# Log: volume per atom of FeNi3 (Cu3Au type) as a function of biaxial strain in the (001) plane

Target for FeNi3 (Cu3Au type): a volume per atom of 11.007 Å³, within 0.010 Å³. I change the biaxial strain in the (001) plane and calculate each setting with CHGNet 0.3.0 in the chgnet package. For this, I am restricted to runs at -1.2, 0, +1.2 and +2.4 %.

First setting tried: 0 %. Result: 10.925 Å³. The current value is too low, and stretching a crystal usually gives it more volume. That points me to +2.4 %, which came out at 11.052 Å³. By a straight line through the last two results, the target lies at about +1.5 %. I ran the nearest setting, +1.2 %, and got 11.001 Å³. Close enough to 11.007 Å³. Search done.